## Finding the pressure that gives LiSb3O8 (P2_1/c) the wanted lattice parameter c

Here the target is a lattice parameter c of 10.3794 Å for LiSb3O8 (P2_1/c), within 0.0080 Å, and the quantity we vary is the pressure. Calculations are done with PET-OMat-S in UPET 0.3.1. Keep in mind that calculations are available only at 0, 3, 6 and 9 GPa, so the answer has to be one of these settings.

A first run at 0 GPa gives 10.4322 Å.

So far the result is too high. Recall that pressure usually shortens the lattice parameters. Following that, we try 6 GPa next and obtain 10.3198 Å.

Drawing a straight line through the last two results, we expect the target at about 2.8 GPa. The nearest setting we can use is 3 GPa, and it gives 10.3742 Å.

The result lies within the tolerance, and we are done.